PBEsol calculations in Quantum ESPRESSO are used to find the strain along [111] under uniaxial stress at which BP (zinc blende) has a band gap of 1.012 eV, to within 0.010 eV. Only the settings -1.5, -1, -0.5 and 0 % are open for runs.

Starting at 0 %, the result is 1.117 eV. First run at an extreme setting: the value is too high. All remaining settings lie on one side of it. Next is −1 %, with a result of 1.031 eV. The last step moved toward the target but fell short, so −1.5 % is next. It gives 0.979 eV. The target of 1.012 eV falls between the results of two adjacent settings, −1.5 % and −1 %. Both miss the tolerance, so the search stops without a match. The best available is −1 % at 1.031 eV. A linear estimate places the target at about −1.18 %.

Each run from the text above is listed below in the sequence in which it was done.

| strain (%) | band gap (eV) |
|---|---|
| 0 | 1.117 |
| −1 | 1.031 |
| −1.5 | 0.979 |